# Target volume per atom in crystals that contain strontium: candidate search

12 crystals that contain strontium are candidates. Goal: volume per atom 15.827 Å³ within 0.700 Å³. The volume per atom of each is computed in turn with PBE in VASP 6.6.1. Known mean atomic mass for all candidates:

```
candidate     structure  mean atomic mass (u)
Sr3Fe4Ni2Ge6       Immm                 69.29
SrNi3Ge2       P6_3/mmc                 68.16
SrAg2Si2         I4/mmm                 71.91
Sr3SbN            Pm-3m                 79.73
Cs2SrPbCl6       P4/mmm                 77.33
Ba6SrV10           R-3m                 83.59
Sr3Ni6As4P2        Immm                 65.11
SrSnSe3          P6_3mc                 88.65
SrSc2PbO6           R32                 48.07
SrFeCO2          P4/mmm                 37.49
SrZrCu4Si4         P4mm                 54.54
SrMg2FeH8         P-3m1                 16.68
```

Earlier results for crystals that contain strontium show that those with a higher mean atomic mass mostly have a larger volume per atom. This guides the choice of candidates.

Starting with Sr3SbN, the calculation gives 28.376 Å³. Above target. SrZrCu4Si4, whose mean atomic mass is lower at 54.54 u, gives 16.026 Å³. SrZrCu4Si4 meets the target of 15.827 Å³ with 16.026 Å³, after two runs.